### Searching among crystals of space group P-43m for a prescribed Debye temperature

Calculations with UPET 0.3.1, using PET-OMAD-S, are performed candidate by candidate in order to find which of 12 crystals of space group P-43m has a Debye temperature of 515.8 K, within 10.0 K. For each candidate the volume per atom has been computed before, and the results are set out here.

```
candidate  volume per atom (Å³)
Cu4ICl3                   20.29
Cu4Br3Cl                  20.93
Mg7CdSi4                  21.03
Zn4Te3O                   23.03
Cu4BrCl3                  19.26
ZnHg3Se4                  27.03
CdHg3Te4                  34.55
Al3BAs4                   20.40
Ga3InN4                   12.35
Cd4Te3Se                  32.67
Ga3BP4                    17.63
AlB3As4                   15.89
```

Among crystals of space group P-43m, a larger volume per atom has generally gone together with a lower Debye temperature in earlier results. The search makes use of this.

1. The calculation for Zn4Te3O, the first candidate, yields 254.7 K.
2. The value lies below the target, and Ga3InN4, whose volume per atom of 12.35 Å³ is smaller, is tried next. The result is 516.4 K.

This is the crystal that was looked for, and no further candidates need be examined.